# A crystal with the wanted volume per atom among crystals with the spinel structure that contain oxygen

The question was which of these 12 crystals with the spinel structure that contain oxygen has a volume per atom of 10.008 Å³, give or take 0.100 Å³. I ran the candidates one by one with MACE-MPA-0 in MACE 0.3.16. The table lists the mean atomic mass of each candidate. These values were known beforehand.

| candidate | mean atomic mass (u) |
|---|---|
| FeRh2O4 | 46.5 |
| Al2CuO4 | 25.9 |
| MgSc2O4 | 25.5 |
| MgTi2O4 | 26.3 |
| FeAl2O4 | 24.8 |
| PdRh2O4 | 53.7 |
| Co2SiO4 | 30.0 |
| MnGa2O4 | 36.9 |
| ZnAl2O4 | 26.2 |
| AlPt2O4 | 68.7 |
| Mg2ZrO4 | 29.1 |
| In2CdO4 | 58.0 |

Among crystals with the spinel structure that contain oxygen, a higher mean atomic mass mostly goes with a larger volume per atom. That guides the choice here. The first run was for MgTi2O4. It gave a volume per atom of 11.093 Å³. Too high. Next was FeAl2O4, with a lower mean atomic mass of 24.8 u. The result was 10.059 Å³. That matches 10.008 Å³ within the tolerance. This is the one. It took two runs.